# Search over strain along [0001] under uniaxial stress for a target density of NbSeS (P-6m2)

This search looks for the strain along [0001] under uniaxial stress that gives NbSeS (P-6m2) a density of 6.009 g/cm³, within 0.020 g/cm³. All runs use PBE+D3(BJ) in VASP. The choice is limited to -3, -1.5, 0, +1.5 and +3 %. Runs at other settings are not possible.

At +1.5 %, the first calculation gives 5.769 g/cm³. The value so far is too low. It is known that stretching a crystal usually lowers its density. So the next setting is 0 %. It gives 5.846 g/cm³.

The last two points on a straight line give about -3.2 % for the target. The run goes to -3 %, the nearest option, and gives 5.999 g/cm³. This lies within the tolerance. The search ends.